The question is which of 10 crystals that contain hafnium has a band gap of 3.23 eV, within 0.10 eV. The band gap is calculated with PBEsol in ABINIT, one candidate at a time. Before these calculations, the structures had been relaxed with a different method, PBE. Here are the candidates with their mean atomic mass, which is known beforehand.

```
candidate                  mean atomic mass (u)
HfIn2GeO7 (Cm)                             53.9
HfSiSnO6 (P2)                              46.8
ZrHfTiGeO8 (I-4)                           43.2
SrHfO3 (cubic perovskite)                  62.8
HfTi2SnS8 (C222)                           54.1
HfMo (Cmmm)                               137.2
HfAl2PbO6 (Imm2)                           53.6
HfNb4C5 (R-3m)                             61.0
HfCo2PtSi4 (Pm)                            75.5
HfSiO4 (I4_1/a)                            45.1
```

What helps in picking candidates is that, for crystals that contain hafnium, earlier results mostly pair a higher mean atomic mass with a smaller band gap.

First up is HfTi2SnS8, with a band gap of 0.26 eV. We are below the target, so I chose ZrHfTiGeO8, which has a lower mean atomic mass (43.2 u). The calculation gives 3.17 eV. So this crystal is the one, found after two runs.